## CdSnSb2 (P3m1): the strain along [0001] under uniaxial stress required for a specified density

The question addressed here was at which strain along [0001] under uniaxial stress the density of CdSnSb2 (P3m1) would equal 5.735 g/cm³ to within 0.004 g/cm³. It was answered with PBEsol calculations in Quantum ESPRESSO. The grid of settings comprised 0, +1, +2 and +3 % only.

At 0 %, the initial calculation yielded 5.764 g/cm³. The value obtained so far was too high. Since stretching a crystal usually lowers its density, the next run used +2 %, which gave 5.710 g/cm³.

A straight line through the last two runs reached the target at about +1.1 %. The nearest available setting was +1 %, which gave 5.737 g/cm³. The value was within the tolerance, and the search was complete after three runs.